Search over biaxial strain in the (001) plane for a target in-plane stress in LaH2 (fluorite)

Goal: an in-plane stress of -0.978 GPa (within 0.090 GPa) for LaH2 (fluorite), reached by changing the biaxial strain in the (001) plane. Calculations were done with r2SCAN in the unnamed plane-wave code. The possible settings were -1, -0.5, +0.5 and +1 %, and runs were restricted to these.

The first run, at -0.5 %, gave -0.466 GPa.
Because more stretching needs more tensile stress and the last result was too high, the next setting followed directly: -1 %. Its run gave -0.936 GPa.
It lay within the tolerance, and the search stopped there.